**Identification of a crystal with the required Debye temperature among crystals that contain sulfur**

Sought is the crystal among 8 crystals that contain sulfur with a Debye temperature of 197.8 K, within 4.0 K. The Debye temperature is calculated one candidate at a time with CHGNet 0.3.0+D3(BJ) in the chgnet package. Earlier calculations give the following values of mean nearest-neighbour distance for the candidates.

| candidate | structure | mean nearest-neighbour distance (Å) |
|---|---|---|
| ZnCdSeS | P3m1 | 2.4077 |
| Cd4Te3S | P-43m | 2.6594 |
| Cd4TeS3 | P-43m | 2.5876 |
| Hg2SeS | R3m | 2.5852 |
| MgZnSeS | P3m1 | 2.3818 |
| Zn2SeS | R3m | 2.3602 |
| Mg2SeS | R3m | 2.4610 |
| CdS | zinc blende | 2.5426 |

Among crystals that contain sulfur, a larger mean nearest-neighbour distance has mostly been found together with a lower Debye temperature in earlier calculations, and the search is guided accordingly.

The search starts with Hg2SeS, for which 121.7 K is obtained. Too low. A smaller mean nearest-neighbour distance is chosen next, that of Mg2SeS (2.4610 Å), which yields 157.0 K. Since the value is too low, MgZnSeS is calculated next for its smaller mean nearest-neighbour distance of 2.3818 Å. The result is 199.4 K. The search ends with MgZnSeS, whose value of 199.4 K meets the target of 197.8 K after three runs.